Density of states near the Fermi level across crystals that contain molybdenum

Question: which of 8 crystals that contain molybdenum has a density of states near the Fermi level of 0.357 states/eV per atom, within 0.010 states/eV per atom? We calculate the density of states near the Fermi level one candidate at a time, using PW91 in SIESTA 5.4.2. Structure relaxation was done separately, with PBEsol. Each candidate comes with a known mean atomic mass, shown here.

```
candidate  structure  mean atomic mass (u)
TaWMoN3         P3m1                  83.8
NbMoN2         P-6m2                  54.2
FeMo2      CdI2 type                  82.6
TaW2MoN4        P3m1                  87.6
MoO2        P4_2/mnm                  42.6
AlPtMo6         Pm-3                  99.7
NbMo3As4          Pm                  85.1
AlMo            R-3m                  61.5
```

Among crystals that contain molybdenum, a higher mean atomic mass mostly goes with a higher density of states near the Fermi level. This comes from earlier results. It helps us pick the next candidate. Candidate 1 is TaW2MoN4. It gives 0.706 states/eV per atom. The result is above the target. The next candidate should have a lower mean atomic mass. We take MoO2, whose mean atomic mass is 42.6 u, and get 0.360 states/eV per atom. This crystal meets the target of 0.357 states/eV per atom within the tolerance. We stop here, after two runs.